Determination of the share of Mo replaced by W that sets the Young's modulus of Mo (bcc)

Question: at which share of Mo replaced by W does the Young's modulus of Mo (bcc) reach 405.95 GPa, within 4.00 GPa? Calculations with PBEsol in VASP 6.6.1 are used to answer it. The available settings are restricted to 0, 25, 50, 75 and 100 %.

The search starts at 0 %, which gives 329.93 GPa. The first run used the outermost setting and gave a value that is too low. Only settings on one side remain, so the next run uses 25 %. It gives 350.71 GPa. The last two runs define a straight line that meets the target at about 91 %. At 100 %, the nearest setting available, the result is 404.74 GPa. This is within the tolerance of the target, and the search stops after three runs.

The table that follows summarizes every run, in the order in which it was made.

| share replaced (%) | Young's modulus (GPa) |
|---|---|
| 0 | 329.93 |
| 25 | 350.71 |
| 100 | 404.74 |